Finding the biaxial strain in the (001) plane at which Rh (fcc) reaches a target product of resistivity and mean free path

We look for the biaxial strain in the (001) plane at which Rh (fcc) has a product of resistivity and mean free path of 3.17 ×10⁻¹⁶ Ω m². A difference of 0.01 ×10⁻¹⁶ Ω m² is allowed. The runs use r2SCAN in the unnamed plane-wave code. The available settings are -3, -2, -1 and 0 %. Runs at any other setting are not possible.

The first run, at 0 %, gives 3.26 ×10⁻¹⁶ Ω m². We started at an extreme setting. The value there is too high. This leaves settings on one side only. Next comes −2 %, with a result of 3.19 ×10⁻¹⁶ Ω m². A straight line through the last two runs reaches the target at about −2.6 %. The nearest available setting is −3 %. It gives 3.17 ×10⁻¹⁶ Ω m². The value matches 3.17 ×10⁻¹⁶ Ω m² within the tolerance, and no further run is needed.